Which of these 11 crystals that contain nickel reaches a transverse speed of sound of 2.333 km/s, within 0.040 km/s? Candidates are calculated singly with SevenNet-0 in SevenNet. Start from mean nearest-neighbour distance, known for each candidate from earlier calculations.

| candidate | structure | mean nearest-neighbour distance (Å) |
|---|---|---|
| CoNiSiGe | Pmn2_1 | 2.33 |
| Fe2Ni2Pt3Rh | Cmmm | 2.62 |
| Fe6Co2Ni3Pt | Pm | 2.48 |
| AlCoNi | P3m1 | 2.45 |
| VCo2NiSi2 | Pmc2_1 | 2.30 |
| VNiMo2Si2 | Pmma | 2.46 |
| Fe2Ni5Cu | Pmmm | 2.48 |
| NiBi2 | C2/m | 2.72 |
| Ba2CoNiO5 | P4/mmm | 2.08 |
| Al4NiAgRu2 | R-3m | 2.51 |
| MnCd2NiS4 | P3m1 | 2.37 |

Use the trend found earlier for crystals that contain nickel: a larger mean nearest-neighbour distance mostly means a lower transverse speed of sound.

Calculating AlCoNi first yields a transverse speed of sound of 2.915 km/s.

The result is above the target, so we move to a larger mean nearest-neighbour distance and take Fe2Ni2Pt3Rh, at 2.62 Å. Result: 2.255 km/s.

Too low, so the next pick has a smaller mean nearest-neighbour distance: Al4NiAgRu2, 2.51 Å, giving 2.256 km/s.

To bring the value up, we choose a smaller mean nearest-neighbour distance. Fe6Co2Ni3Pt has 2.48 Å and gives 2.324 km/s.

This is the crystal sought, found after four runs.